This brief records a search for the biaxial strain in the (0001) plane that brings the mean nearest-neighbour distance of YAl3 (P6_3/mmc) to 2.7922 Å, to within 0.0010 Å, using LDA as implemented in SIESTA 5.4.2. The runs were restricted to -3.6, -2.4, -1.2 and 0 %, and no other settings can be evaluated.

The run at 0 % returns 2.8035 Å. At this stage the result is too high. It is known that stretching a crystal usually moves its atoms apart. The search therefore moves to -2.4 %, where the value is 2.7879 Å. On a linear estimate from the last two runs, about -1.7 % is required. The run at -1.2 %, closest to this, gives 2.7919 Å. The value is sufficiently close to the target of 2.7922 Å, and the search is complete after three runs.

The runs described above are collected in the table that follows, ordered as they were performed.

```
strain (%)	mean nearest-neighbour distance (Å)
0	2.8035
-2.4	2.7879
-1.2	2.7919
```